At which thickness of a film with (001) faces does the band gap of AlN (rock salt) come to 3.428 eV, within a tolerance of 0.004 eV? To answer this, a series of PBEsol calculations was run in VASP 6.6.1. Calculations are available only at 6.1, 8.1, 10.1 and 12.2 Å, so the answer can be given only in terms of these settings.

The first setting tried is 10.1 Å, which gives 3.416 eV. This value is below the target, and to find out which way to proceed a second run is made at 8.1 Å, which gives 3.381 eV.

Since the step went in the wrong direction, a run on the opposite side, at 12.2 Å, follows. It gives 3.426 eV. This falls within the tolerance around the target of 3.428 eV, so the search closes after three runs.